Among 9 films with (110) faces that contain oxygen, one with a band gap of 5.0 eV, within 0.2 eV, is to be found. Candidates are calculated one by one with r2SCAN in VASP. For each candidate, the mean nearest-neighbour distance is available from earlier calculations, as listed here.

```
candidate	crystal structure	film	mean nearest-neighbour distance (Å)
LaSO(110)	Cmce	8.0 Å	2.20
CdO(110)	zinc blende	10.8 Å	2.16
PaYO4(110)	I4_1/amd	3.8 Å	2.15
GeO2(110)	I-42d	5.4 Å	1.70
SiGeO4(110)	C222_1	14.9 Å	1.64
TaO2(110)	I4_1/amd	4.3 Å	1.92
Ba2YNbO6(110)	Fm-3m	6.0 Å	2.11
Li2SiO3(110)	Cmc2_1	9.2 Å	1.69
PbO2(110)	rutile	7.1 Å	2.13
```

Among films with (110) faces that contain oxygen, a larger mean nearest-neighbour distance mostly goes with a smaller band gap, according to earlier results. This helps us choose the next candidate.

For the first candidate, Ba2YNbO6(110), we obtain a band gap of 2.7 eV. We are below the target, so we move to TaO2(110), with a smaller mean nearest-neighbour distance of 1.92 Å. Its result is 0.0 eV. Contrary to the rule of thumb, TaO2(110) takes us further from the target. Other factors besides the mean nearest-neighbour distance must play a role, and we carry on. Since the value is too low, we look for a smaller mean nearest-neighbour distance. SiGeO4(110), at 1.64 Å, gives 4.9 eV. The result fits the target of 5.0 eV, so this is the crystal we wanted. In all, the search took three runs.